Calculations with MACE-MPA-0 in MACE are used to search 11 crystals that contain barium for one whose elastic constant C44 comes to 36.1 GPa, allowing a deviation of 3.0 GPa, with one candidate calculated at a time. The formation energy of each candidate, known from earlier calculations, is listed in the following table.

```
candidate,structure,formation energy (eV/atom)
BaSrZrPbO6,P4_2/mmc,-2.58
Ba2HfTe4,I4/mmm,-1.33
BaTiS3,cubic perovskite,-1.61
KBaNbSnO6,F-43m,-2.47
Ba2YNbO6,Fm-3m,-3.19
BaZrO3,cubic perovskite,-3.38
Ba2LaRuO6,R-3,-2.52
BaHfAl4,F-43m,-0.06
BaNbPO2,P4/mmm,-1.96
BaLi9Co2,P6/mmm,0.25
BaZrAl2O6,P4/mmm,-2.96
```

Previous results for crystals that contain barium suggest an opposing trend: where the formation energy is higher, the elastic constant C44 is mostly lower, and the search draws on this.

The search opens with Ba2LaRuO6, for which the elastic constant C44 comes to 40.1 GPa. With the value too high, the next choice is KBaNbSnO6, which has a higher formation energy of -2.47 eV/atom and gives 83.8 GPa. Contrary to what the rule of thumb suggests, the value for KBaNbSnO6 lies further from the target, and the formation energy clearly does not account for everything. The search proceeds nonetheless. With the value too high, the next choice is Ba2HfTe4, which has a higher formation energy of -1.33 eV/atom and gives 13.3 GPa. Drawing a straight line through the two most recent results places the target near a formation energy of -1.70 eV/atom, so BaTiS3, the closest of those left at -1.61 eV/atom, is calculated next and yields 31.8 GPa. The last two results, joined by a straight line, point to a formation energy of about -1.68 eV/atom. The search therefore continues with BaNbPO2, whose formation energy of -1.96 eV/atom is the closest among those left, and obtains 34.4 GPa. The search therefore ends with this crystal, which matches the target of 36.1 GPa after five runs.